# Candidate search for a given transverse speed of sound among crystals that contain aluminium

Search among 15 crystals that contain aluminium for a transverse speed of sound of 3.0 km/s, within 0.1 km/s. Method: SevenNet-l3i5 in SevenNet, one candidate per run.

Candidates, with mean atomic mass as already known:

```
candidate                  mean atomic mass (u)
Al2CoRu (P4/mmm)                          53.49
YAlGa4N6 (Cm)                             39.90
LaYAl2O6 (P4/mmm)                         37.78
AlGaIn2S6 (P-6m2)                         51.87
YAlO3 (cubic perovskite)                  32.78
AlGa3In2Sb3As3 (P1)                       87.99
Y2AlFe2Sb (Amm2)                          73.04
AlIn4SbAs4 (Cm)                           90.77
LuScAlBiO6 (R3)                           55.19
Al2InAsP2 (P3m1)                          50.94
GaAlSb2 (Pmn2_1)                          85.06
AlInO3 (cubic perovskite)                 37.96
Al2Ni2Cu3Ag (Pmm2)                        58.73
TiAl2W3C2 (P3m1)                          84.67
Y2ScAl2N5 (R3m)                           34.68
```

For crystals that contain aluminium, earlier results indicate that transverse speeds of sound mostly fall as mean atomic masses rise. Candidates are chosen accordingly.

AlGa3In2Sb3As3 is calculated first: 2.0 km/s. Below target. Al2Ni2Cu3Ag, whose mean atomic mass is lower at 58.73 u, gives 2.2 km/s. The value is too low. YAlGa4N6, with a lower mean atomic mass of 39.90 u, comes next and gives 3.6 km/s. Linear estimate: target at mean atomic mass ≈ 47.97 u. The closest remaining candidate, Al2InAsP2 at 50.94 u, gives 3.0 km/s. This crystal is the one sought. Search complete.